A screen of crystals of space group Pm that contain nitrogen by estimated Vickers hardness

Which of 15 crystals of space group Pm that contain nitrogen had an estimated Vickers hardness of 4.23 GPa, within 0.50 GPa? The estimated Vickers hardness was calculated for one candidate at a time with PET-OMAD-S in UPET 0.3.1. The table below shows the formation energy for every candidate, taken from earlier calculations.

```
candidate     formation energy (eV/atom)
Al2Ga2P3N                          -0.41
Al2In3AsP2N2                       -0.22
In4As2PN                           -0.05
SiGeSnN4                           -0.36
Al5GaN6                            -1.33
Al2GaBP2N2                         -0.59
Ga2In2AsN3                         -0.15
SiGe4SnN8                          -0.25
GaAl3N4                            -1.27
Ga5InAs4N2                         -0.15
Ga7BN8                             -0.62
AlIn7N8                            -0.17
Al3Ga2B3N8                         -0.98
Al2Ga2PN3                          -0.71
GaIn3As3N                          -0.10
```

This rule held for crystals of space group Pm that contain nitrogen in earlier results: those with a higher formation energy mostly had a lower estimated Vickers hardness. It shaped the order of the search.

Al2Ga2P3N was calculated first. Its estimated Vickers hardness came to 7.34 GPa. Too high, and the search moved to a higher formation energy, choosing AlIn7N8 (-0.17 eV/atom), which gave 8.30 GPa. The result for AlIn7N8 moved away from the target, against the rule of thumb, so the formation energy was not all that counted. The search went on. Since the value was above the target, In4As2PN was tried next, with a higher formation energy of -0.05 eV/atom. The result was 4.20 GPa. This was the crystal in question, since its value lay within the tolerance of the target.